The task is to find the pressure at which NbRuN2 (P3m1) has a mean nearest-neighbour distance of 1.971 Å, allowing a deviation of 0.001 Å. To do so, we perform calculations with PET-OMAD-S in UPET 0.3.1. In the present case, a calculation can be run at 0, 3, 6 and 9 GPa only.

Our starting point is 9 GPa, which gives 1.963 Å.

Our result is too low, and we use what is known to decide the next step. As pressure usually brings the atoms closer together, the appropriate setting is 3 GPa. With it we obtain 1.972 Å.

Since this value is close enough to the target of 1.971 Å, the search is complete. It took two runs.